Aim: find which of 12 crystals that contain zinc has a band gap of 0.43 eV, within 0.07 eV. The band gap is calculated with PBE in Quantum ESPRESSO 7.5, one candidate at a time. Table: formation energy for each candidate, from earlier calculations.

| candidate | structure | formation energy (eV/atom) |
|---|---|---|
| ZnIn4GeN6 | Cm | 0.03 |
| Zn2Cd2Te3Se | R3m | −0.49 |
| ZnPb4Se4S | I4mm | −0.49 |
| NaYZn6P5 | I4mm | −0.31 |
| Zn6AlGa3O12 | Pm | −1.67 |
| ZnCo4CuS8 | F-43m | −0.47 |
| MnZn3 | R-3m | 0.09 |
| Zn2Al2GaInO8 | Pm | −2.04 |
| LiZnAsO4 | I-4 | −1.53 |
| LiZnN | P-43m | −0.21 |
| MnZnF4 | Cmmm | −2.33 |
| Zn6Hg4Te5Se4S | Pm | −0.37 |

Among crystals that contain zinc, a higher formation energy mostly goes with a smaller band gap, according to earlier results. We use this to choose the next candidate. Run 1 is for ZnCo4CuS8. It gives 0.00 eV. Too low. So the next candidate has a lower formation energy. This is Zn2Cd2Te3Se, at −0.49 eV/atom. Result: 0.44 eV. The result is within the tolerance. This crystal is the answer. The search took two runs.